## Finding the pressure at which InAs (zinc blende) reaches a target lattice parameter a

The aim is to find the pressure at which InAs (zinc blende) has a lattice parameter a of 5.955 Å, to within 0.007 Å. The runs use PBEsol in Quantum ESPRESSO 7.5. The available settings are 0, 1.5, 3 and 4.5 GPa, and no others.

A first run at 0 GPa comes out at 6.088 Å. We are too high at the moment. Since pressure usually shortens the lattice parameters, 3 GPa is the sensible next step. It comes out at 5.992 Å. The linear estimate from the last two runs is about 4.2 GPa. The closest available setting is 4.5 GPa, and it gives 5.951 Å. That matches 5.955 Å within the tolerance, so no more runs are needed.

Below is a summary of the runs, in the sequence they were carried out.

```
pressure (GPa)  a (Å)
0               6.088
3               5.992
4.5             5.951
```